Which of 9 crystals that contain magnesium has a shear modulus of 42 GPa, within 3 GPa? I worked through them one at a time with PET-OMAD-S calculations in UPET 0.3.1.

Earlier calculations give the volume per atom of each candidate, listed in the table below.

```
candidate,structure,volume per atom (Å³)
Mg3Cd2Se2S3,R3m,24.773
MgZnO2,R3m,11.870
MgCd2S3,Imm2,23.955
Mg4AlInB12,Immm,9.559
MgSn2PbTe4,Imma,30.540
MgPd,P4/mmm,15.534
MgTiO3,R-3,10.194
Mg2Cd4Se5S,P3m1,26.904
MgBeTe4,P2_1/c,25.210
```

Among crystals that contain magnesium, a larger volume per atom has mostly gone with a lower shear modulus in earlier results. I relied on that when picking candidates.

First I calculated Mg2Cd4Se5S and got 14 GPa. That is too low. The next candidate has a smaller volume per atom. It is MgPd, at 15.534 Å³, and it gives 38 GPa. Linearly, the last two results point to a volume per atom of about 13.639 Å³. The nearest remaining crystal is MgZnO2 with 11.870 Å³. It comes out at 43 GPa. That matches 42 GPa, so this is the crystal I was after, found in three runs.